This entry determines the pressure at which the lattice parameter a of MoSn4S10 (P-3m1) reaches 3.63 Å, within 0.01 Å, using rVV10 calculations in the unnamed code. Calculations are available only at the following settings: 0, 2, 4 and 6 GPa.

At 0 GPa, the starting point, the result is 3.66 Å. Given that pressure usually shortens the lattice parameters, and that the present result is too high, the search continues with 4 GPa. The value there is 3.61 Å. On a straight line through the previous two results the target falls at about 2.4 GPa. Running at 2 GPa, the nearest setting, gives 3.63 Å. That result meets the target of 3.63 Å within the tolerance, so no further runs are needed.